To find a crystal with a density of states near the Fermi level of 0.68 states/eV per atom, within 0.02 states/eV per atom, candidates from a set of 12 crystals of three elements are calculated one by one. The calculations use r2SCAN in Quantum ESPRESSO. Before these calculations, all structures were relaxed with a different method, rev-vdW-DF2.

The table below lists the mean atomic mass of each candidate, which was known before the search began.

| candidate | mean atomic mass (u) |
|---|---|
| B2PN (P-3m1) | 16.65 |
| MoPI (P-6m2) | 84.61 |
| NbWS4 (P-6m2) | 67.50 |
| CrRuCl6 (R3) | 45.72 |
| ScBN2 (P-6m2) | 20.95 |
| ZrMoS4 (P2/m) | 52.57 |
| Al2PN (P-3m1) | 24.74 |
| NbReS4 (P-6m2) | 67.89 |
| TiNbS4 (P-6m2) | 44.84 |
| WPI (P-6m2) | 113.90 |
| TaCrS4 (P-6m2) | 60.20 |
| NbMoS4 (P-6m2) | 52.85 |

Within crystals of three elements, previous results show a link between the two properties: a higher mean atomic mass mostly means a higher density of states near the Fermi level. The next candidate is chosen with this in mind.

The search begins with TiNbS4, which gives 0.46 states/eV per atom.

That is below the target. The next candidate therefore has a higher mean atomic mass: NbReS4, at 67.89 u, which gives 0.69 states/eV per atom.

This crystal meets the target of 0.68 states/eV per atom, which ends the search.